Calculations with PBEsol0 in the unnamed plane-wave code were used to find the biaxial strain in the (001) plane that brings the band gap of LaLuAl2O6 (I-42m) to 6.26 eV within 0.02 eV. All crystal structures were relaxed beforehand with r2SCAN. Within this data set, the setting takes the values 0, +1, +2 and +3 % only.

At +2 %, the first calculation yields 6.21 eV. The value is too low. To determine the direction of change, a second run at 0 % was made, which gives 6.03 eV.

From a straight line through the previous two runs, the target is expected at about +2.6 %. The next run was therefore made at +3 % and gives 6.29 eV. Between the adjacent settings +2 % and +3 % the result passes the target of 6.26 eV, but at neither setting is it within the tolerance. The best available setting is +3 % (6.29 eV). Interpolating linearly gives approximately +2.6 %.